Finding the crystal among crystals that contain scandium with the wanted Fermi velocity

We have 8 crystals that contain scandium and want one whose Fermi velocity is 2.102 ×10⁵ m/s, give or take 0.100 ×10⁵ m/s. The Fermi velocity is calculated with WC in Quantum ESPRESSO, one candidate at a time. All geometries come from an earlier relaxation with PBEsol.

Below is the mean atomic mass for every candidate, known before the search starts.

| candidate | structure | mean atomic mass (u) |
|---|---|---|
| CuScO2 | P-6m2 | 35.1 |
| LuScPCl | R3m | 71.6 |
| Li2Sc | I4/mmm | 19.6 |
| MgScGe2 | Amm2 | 53.6 |
| ScAu2 | I4/mmm | 146.3 |
| ScAg2 | I4/mmm | 86.9 |
| Sc2ZnSi | P4/mmm | 45.8 |
| ScCu2 | I4/mmm | 57.3 |

Among crystals that contain scandium, a higher mean atomic mass has mostly gone with a higher Fermi velocity in earlier results, so that is our guide here. The first candidate is ScAu2, and it gives 5.757 ×10⁵ m/s. The result is above the target, so the next pick has a lower mean atomic mass. That is CuScO2, with 35.1 u, and it gives 2.171 ×10⁵ m/s. So this is the crystal we were looking for, and the search ends after two runs.